# Matching a desired mean nearest-neighbour distance within a set of crystals that contain tantalum

This search goes through 11 crystals that contain tantalum to find one with a mean nearest-neighbour distance of 2.721 Å within 0.030 Å. The calculations use PBEsol in GPAW, one crystal at a time.

The following table lists the candidates together with their known mean atomic mass.

```
candidate          mean atomic mass (u)
TaNbAs2 (R-3m)                      106
Ta2VOs (Heusler)                    151
HfTaSi (Pnma)                       129
LuTaO4 (Cmmm)                        70
Ba2YTaO6 (P4/mmm)                    64
Ta5Mo3 (R32)                        149
TaNbMn4 (F-43m)                      82
TaNbSiC (Pmm2)                       78
LaTaGe2O8 (I-4m2)                    49
TaNb (P4/nmm)                       137
TaMo (R-3m)                         138
```

For crystals that contain tantalum, previous results indicate that the mean nearest-neighbour distance is mostly larger where the mean atomic mass is higher. This trend is used to choose candidates. A first calculation, for Ta5Mo3, yields 2.639 Å. Since the value is too low, the next candidate is Ta2VOs, with a higher mean atomic mass of 151 u. Its result is 2.717 Å. It matches the target of 2.721 Å within the tolerance, and the search stops after two runs.